Question: which strain along [001] under uniaxial stress gives Ta2WMo2 (Fmmm) a density of 14.78 g/cm³, within 0.01 g/cm³? It is answered by runs with EAM in LAMMPS 22 Jul 2025. Only the following settings are available: -1.6, -0.8, 0, +0.8 and +1.6 %.

A first calculation at 0 % yields 14.88 g/cm³.

Here the value is too high. It is known that stretching a crystal usually lowers its density, so +1.6 % is chosen next. The run gives 14.78 g/cm³. The search therefore ends here, after two runs, with a result close enough to 14.78 g/cm³.